Finding the thickness of a film with (010) faces that sets the mean nearest-neighbour distance of FeCo2Pt (C2/m)

The target is a mean nearest-neighbour distance of 2.393 Å for FeCo2Pt (C2/m), with a tolerance of 0.002 Å. The thickness of a film with (010) faces is varied, and each setting is calculated with LDA in the unnamed code. Only the values 3.9, 5.2, 6.4 and 7.7 Å can be sampled in the calculations.

A first run at 3.9 Å yields 2.351 Å. Run one used the outermost setting, and the value came out too low. The remaining settings are all on one side. The search moved to 5.2 Å. This run gave 2.374 Å. The step went the right way. Going further, to 7.7 Å, gives 2.396 Å. Since the target falls between the values at 5.2 Å and 7.7 Å, the next run is at 6.4 Å. It gives 2.392 Å. The result is within the tolerance, so the search stops. In total we made four runs.